## Using thickness of a film with (001) faces to adjust the minimum direct gap of NaBF4 (Cmcm)

The goal is a minimum direct gap of 9.13 eV for NaBF4 (Cmcm), with a tolerance of 0.02 eV. We vary the thickness of a film with (001) faces and calculate each case with r2SCAN in VASP. The choice is restricted. Runs are possible at 3.4, 6.9, 10.3 and 13.7 Å, and not at values in between.

Our first run is at 10.3 Å. It yields 9.17 eV.

The result is too high, but one point alone does not show the direction. A second run at 13.7 Å gives 9.18 eV.

The last change went the wrong way. The next setting, 6.9 Å, lies on the other side and yields 9.12 eV.

We are now within the tolerance, and the search is complete.